Calculations with G0W0@PBE in ABINIT were used to determine at which pressure the band gap of ScAlN2 (P3m1) comes to 3.93 eV, within 0.02 eV. Before these calculations, all structures were relaxed with PBE. Runs are available at 0, 3, 6 and 9 GPa and at no other settings, which means the setting in question can only be one of these.

The first run, at 6 GPa, gives 4.15 eV. Being too high, this value calls for a second run to settle the direction, made at 3 GPa and giving 4.05 eV.

A linear estimate from the last two results places the target near -0.6 GPa. The closest setting available is 0 GPa, where the value is 3.93 eV. The result is within the tolerance of the target, which concludes the search.